Among 13 crystals that contain yttrium, one is sought whose volume per atom is 17.796 Å³, within 0.400 Å³. Each candidate is calculated in turn, using PET-OMat-S in UPET 0.3.1.

The table lists each candidate with its mean atomic mass, which is already known.

```
candidate	mean atomic mass (u)
YTiSi (P4/nmm)	54.95
YGaAu (P6_3/mmc)	118.53
YAlIn2N4 (P3m1)	50.19
YAl2N3 (Cmc2_1)	30.82
Y4MnFe3Si4 (P-4m2)	57.54
LaY3Al8 (I-42d)	51.79
YSc3GaN5 (Cm)	36.35
Y2AlSi2 (Immm)	52.19
Y2C3 (I-43d)	42.77
Y2Mo2O7 (Fd-3m)	43.79
YCuO2 (R-3m)	46.11
SrYMg4 (P6_3mc)	45.62
YZnSn (Imma)	91.00
```

The choice is guided by earlier results. For crystals that contain yttrium, those with a higher mean atomic mass mostly show a larger volume per atom.

The search starts with Y2Mo2O7. It gives 12.737 Å³. This is too low. So the next candidate should have a higher mean atomic mass. It is Y4MnFe3Si4, with a mean atomic mass of 57.54 u. It gives 17.881 Å³. This is the crystal that was looked for. The search ends here.